For MgSn3O4 (P4mm), the pressure giving a density of 5.683 g/cm³, within 0.020 g/cm³, is located through r2SCAN+D3(BJ) calculations in VASP. Only the following settings are available for runs: 0, 0.5, 1 and 2 GPa.

The search begins at 0 GPa, with a result of 5.331 g/cm³. The current value is too low, and pressure raises the density. The search therefore moves to 1 GPa. The result there is 5.534 g/cm³. A straight line through the last two runs reaches the target near 1.73 GPa. The nearest available setting, 2 GPa, gives 5.690 g/cm³. The result lies within the tolerance, and no further runs are needed.